Which biaxial strain in the (0001) plane gives Se (P3_121) a band gap of 0.354 eV? We accept results within 0.020 eV. The calculations use PySCF with PBE+D3(BJ). The available settings are -2, -1, 0, +1 and +2 %. Runs at any other setting are not possible.

The first setting is 0 %. It gives 0.434 eV.

This lies above the target. A second run at +1 % shows the direction. It gives 0.519 eV.

The linear estimate from the last two runs is about −0.9 %. The closest setting we can use is −1 %. There the result is 0.350 eV.

This is close enough to 0.354 eV. The search ends after three runs.